**Finding the thickness of a film with (100) faces that gives NaGeNO (Pca2_1) its target electron affinity**

The question for NaGeNO (Pca2_1) is at which thickness of a film with (100) faces its electron affinity reaches 3.40 eV, within 0.01 eV. We answer it with PBEsol calculations in Quantum ESPRESSO 7.5. We can run the calculations at 5.6, 8.4, 11.2 and 14 Å and at no other settings.

At 8.4 Å, the first result is 3.29 eV.

Since the result is too low and a single run gives no direction, we add a run at 14 Å, which gives 3.24 eV.

Wrong direction. We turn around and run 5.6 Å, which gives 3.40 eV.

Good enough: it is inside the tolerance band around 3.40 eV, so no further runs are needed.